**A screen of crystals of space group P-6m2 that contain antimony by maximum zone-centre phonon frequency without LO shift**

Among 13 crystals of space group P-6m2 that contain antimony, the search looks for one with a maximum zone-centre phonon frequency without LO shift of 380.41 cm⁻¹ (within 20.00 cm⁻¹). Each candidate is calculated separately with SevenNet-0 in SevenNet 0.13.0. Previous calculations provide the volume per atom of each candidate. They are summarised in the table below.

| candidate | volume per atom (Å³) |
|---|---|
| LiIn3Co6Sb3 | 16.0 |
| InCu2Sb | 19.3 |
| Ni2BiSb | 18.6 |
| Pt2SbAs | 19.9 |
| AlGaSbN | 22.0 |
| LiIn3Ni6Sb3 | 16.6 |
| LiMn6In3Sb3 | 17.8 |
| InNi2Sb | 17.4 |
| Na6BiSb | 30.9 |
| Na2CuSbO4 | 14.3 |
| Na2AgSbO4 | 15.6 |
| InAu2Sb | 23.8 |
| HgSbTe2 | 37.9 |

Among crystals of space group P-6m2 that contain antimony, earlier results suggest that the maximum zone-centre phonon frequency without LO shift mostly falls as the volume per atom rises. The search uses this to choose the next candidate.

The search starts with Ni2BiSb, whose maximum zone-centre phonon frequency without LO shift turns out to be 203.38 cm⁻¹.

The last result is too low, so a crystal with a smaller volume per atom is next: Na2CuSbO4, whose volume per atom is 14.3 Å³. It gives 751.17 cm⁻¹.

Drawing a straight line through the last two points gives a volume per atom of roughly 17.2 Å³ for the target, and the nearest remaining candidate, InNi2Sb (17.4 Å³), yields 215.25 cm⁻¹.

A linear estimate from the last two results places the target near a volume per atom of 16.4 Å³. The closest remaining candidate is LiIn3Ni6Sb3, at 16.6 Å³. It gives 334.11 cm⁻¹.

That is below the target. The next candidate therefore has a smaller volume per atom: Na2AgSbO4, at 15.6 Å³, which gives 715.31 cm⁻¹.

To bring the result down, the search picks a crystal with a larger volume per atom: LiIn3Co6Sb3 (16.0 Å³). It gives 368.12 cm⁻¹.

This crystal fits the search, and no further candidates are needed.